PBEsol calculations with Quantum ESPRESSO locate the share of Pt replaced by Ir giving Pt (fcc) a linear thermal expansion coefficient at 300 K of 6.7 ×10⁻⁶/K (tolerance 0.1 ×10⁻⁶/K). Calculations are available only at 0, 25, 50, 75 and 100 %.

The first run, at 25 %, gives 7.7 ×10⁻⁶/K. A second point is needed, as the value is too high and its trend unknown. At 0 %, it is 8.1 ×10⁻⁶/K.

The step went the wrong way, so 50 %, on the other side, follows. It gives 7.1 ×10⁻⁶/K. The linear estimate is about 70 %. Its nearest available setting, 75 %, returns 6.7 ×10⁻⁶/K. With this result within tolerance, the search for 6.7 ×10⁻⁶/K ends.